**A search of crystals that contain oxygen for a given band gap**

We seek, among 13 crystals that contain oxygen, a crystal whose band gap is 6.606 eV to within 0.200 eV. Each candidate is calculated in turn using r2SCAN+D3(BJ) in GPAW 26.7.0. The crystal structures were relaxed beforehand with PBEsol. Each candidate's mean atomic mass, known in advance, is given below.

```
candidate	structure	mean atomic mass (u)
GeO2	P3_221	34.88
InIO3	P6_3	57.94
Ba2SO	P4/mmm	80.68
Si2GeO6	C222	24.98
Ga3InCd2O8	R-3m	48.34
Li2PbO3	Cmc2_1	44.85
Au8SO3	P-42m	137.98
SiGeN2O	Cc	28.95
Ba4SO3	Pm-3m	78.67
NaCu3O2	R-3m	40.94
SiO2	P3_221	20.03
Cu3AgO2	R-3m	55.08
MgZnO2	P-6m2	30.42
```

Among crystals that contain oxygen, a higher mean atomic mass mostly goes with a smaller band gap, according to earlier results. The search uses this rule.

The first candidate is NaCu3O2. Its band gap comes out as 1.541 eV. The result is below target, so a lower mean atomic mass is called for. SiO2 has 20.03 u and comes out at 6.547 eV. This crystal is the one sought, and the search ends.